## Finding the pressure that gives Cs2GePbI6 (P4/mmm) a target band gap

We look for the pressure at which Cs2GePbI6 (P4/mmm) has a band gap of 0.426 eV, within 0.050 eV, and run HSE06 calculations in VASP to find it. All structures use geometries that PBE relaxed beforehand. Runs exist only at the following settings: 0, 1.5, 3 and 6 GPa.

A first run at 0 GPa returns 1.457 eV. A value that is too high at the outermost setting leaves only one direction open. The search therefore tries 3 GPa next and obtains 0.914 eV. From a linear estimate through the last two points, the target lies near 5.7 GPa. We take 6 GPa, the nearest setting, and get 0.460 eV. The search stops at 6 GPa, where the value of 0.460 eV meets the target of 0.426 eV.